## Ni2B (I4/mcm) and share of Ni replaced by Fe: a step-by-step search for a wanted net spin moment per atom

Here we search for the share of Ni replaced by Fe that brings the net spin moment per atom of Ni2B (I4/mcm) to 1.024 μB, to within 0.050 μB. Each trial is a calculation with PBE in the unnamed plane-wave code. Only 37.5, 62.5, 87.5 and 100 % are available as settings for the runs, and any answer must be chosen from among them.

A first run at 62.5 % gives us 0.876 μB. So far the result is too low. With only one point we do not know which way the setting should move, so a second run at 100 % follows, giving 1.230 μB.

If we draw a straight line through the two most recent results, it meets the target near 78 %. We therefore run at 87.5 %, the closest available setting, and get 1.108 μB. The search stops at this point because the target 1.024 μB falls between the results of the neighbouring settings 62.5 % and 87.5 %, and both lie outside the tolerance. The closer one is 87.5 %, giving 1.108 μB. Interpolating along a straight line between the two results places the target at about 78 %.